Task: among 9 crystals that contain selenium, find one with a mean nearest-neighbour distance of 2.3848 Å to within 0.0200 Å. Candidates are calculated one after another with revPBE+D3(BJ) in CP2K 2026.2.

Known mean atomic mass values for the candidates:

| candidate | structure | mean atomic mass (u) |
|---|---|---|
| Bi2Se3 | R-3m | 130.97 |
| GaCuSe2 | I-42d | 72.80 |
| Cd2TeSe | R-3m | 107.85 |
| Al2SeS | P-6m2 | 41.25 |
| Cd4TeSe3 | P-43m | 101.77 |
| Cd5TeSe4 | I-4m2 | 100.55 |
| Li3InSe2 | Cmme | 48.93 |
| Zn4Se3O | P-43m | 64.30 |
| AgBiSe2 | I4_1/amd | 118.70 |

Among crystals that contain selenium, a higher mean atomic mass mostly goes with a larger mean nearest-neighbour distance in earlier results. We use that to guide the choice.

1. We started with Zn4Se3O. Its mean nearest-neighbour distance comes out at 2.1973 Å.
2. Below target. Next is Cd5TeSe4, with a higher mean atomic mass (100.55 u). Result: 2.6660 Å.
3. From a straight line through the last two results, we'd want a mean atomic mass near 78.80 u. GaCuSe2 comes nearest (72.80 u) and gives 2.3986 Å.

That settles it: this is the crystal we were looking for.